Finding the biaxial strain in the (0001) plane that gives CdPb3Se3S (R3m) a chosen in-plane stress

What biaxial strain in the (0001) plane brings the in-plane stress of CdPb3Se3S (R3m) to 0.713 GPa? We accept anything within 0.100 GPa and find it with PET-OMAD-S calculations in UPET. The settings we can run are -2, -1, +1 and +2 %, and those are the only ones available to us.

First we try −1 %. The result is −0.621 GPa. The result is too low. It helps to recall that more stretching needs more tensile stress. Following that, we try +1 %, which gives 0.657 GPa. Close enough, so no further runs are needed.